Calculations with PET-MAD-S 1.6 in UPET, made for one candidate at a time, are used to identify which of 8 crystals of space group Pa-3 has a maximum zone-centre phonon frequency without LO shift of 195 cm⁻¹, within 30 cm⁻¹.

Listed below is the mean atomic mass of each candidate, known before the search.

```
candidate  mean atomic mass (u)
HgO2                      77.53
ZnO2                      32.46
ZnS2                      43.17
CdO2                      48.14
PtBi2                    204.35
WAs2                     111.23
PtAs2                    114.97
PtP2                      85.68
```

For crystals of space group Pa-3, earlier results indicate that the maximum zone-centre phonon frequency without LO shift is mostly lower where the mean atomic mass is higher. This trend guides the choice.

The search starts with CdO2, whose maximum zone-centre phonon frequency without LO shift is found to be 903 cm⁻¹. Because the last result is too high, PtBi2 is chosen next for its higher mean atomic mass, 204.35 u. It yields 138 cm⁻¹. The value is below the target. Moving to a lower mean atomic mass, the search turns to WAs2 (111.23 u), which gives 200 cm⁻¹. That crystal meets the target of 195 cm⁻¹, and the search stops here.